# Which of the crystals that contain silver comes closest to a target bulk modulus

Among 12 crystals that contain silver, which one reaches a bulk modulus of 196 GPa, within 7 GPa? Candidates are calculated one by one with PBEsol in the unnamed plane-wave code. From earlier calculations, the formation energy of each candidate is already known:

```
candidate,structure,formation energy (eV/atom)
Mn2AlAgO4,I-42m,-1.52
Ag2GeO3,Pmmn,-0.79
Cs2CuAgO2,C2/m,-0.87
In3AgAs2Se2,P-4m2,-0.27
InAg6Sn,P-6m2,-0.06
Ag5Sn,C2,-0.04
Na2InAgO2,I4mm,-0.81
AgIrW2,Pmm2,0.21
Ga2Cu3Ag,P3m1,0.02
Cs2Ag4IBrCl4,Pm,-0.97
Cu2AgIr,P3m1,0.18
NiCuAg2Sn4,C2/m,-0.10
```

To pick the next candidate, it helps that earlier results for crystals that contain silver show the bulk modulus mostly rising with the formation energy: a higher formation energy tends to mean a higher bulk modulus.

The first candidate is Ag5Sn, and its bulk modulus comes out as 108 GPa. With the last result too low, AgIrW2 follows (formation energy 0.21 eV/atom, which is higher), and it gives 294 GPa. Drawing a straight line through the last two points, the target sits near a formation energy of 0.08 eV/atom. The closest remaining candidate is Ga2Cu3Ag at 0.02 eV/atom, which gives 121 GPa. Based on a straight line through the previous two results, a formation energy of about 0.10 eV/atom should do it. That makes Cu2AgIr (0.18 eV/atom) the best choice left, and it gives 195 GPa. Done: Cu2AgIr gives 195 GPa, close enough to 196 GPa, after four runs.